I search for the biaxial strain in the (100) plane that brings the band gap of Zr2TiGeO8 (Cm) to 3.52 eV ± 0.01 eV, calculating with r2SCAN in VASP. The settings I can compute are limited to 0, +1, +2 and +3 %.

The first run, at 0 %, gives 3.61 eV. My first run used the setting at one end of the range, and its result came out too high. That leaves only settings on one side, so I ran +1 % next, which gives 3.56 eV. The linear estimate from the last two runs is about +1.8 %. I run the closest setting, +2 %, and get 3.51 eV. The value is close enough to 3.52 eV, so I end the search after three runs.